Data on MgZnSeS (P3m1): pressure and the resulting density

Runs with PBEsol in Quantum ESPRESSO 7.5 are used to find the pressure at which MgZnSeS (P3m1) has a density of 3.803 g/cm³, to within 0.020 g/cm³. Calculations are available only at the following settings: 0, 1.5, 3 and 6 GPa.

Starting at 0 GPa, the result is 3.719 g/cm³. The next run uses 3 GPa and gives 3.893 g/cm³. This choice follows from the value so far being too low, since pressure raises the density. A straight line through the last two runs reaches the target at about 1.4 GPa. The nearest available setting is 1.5 GPa, which gives 3.809 g/cm³. With 3.809 g/cm³ at 1.5 GPa, the target is reached.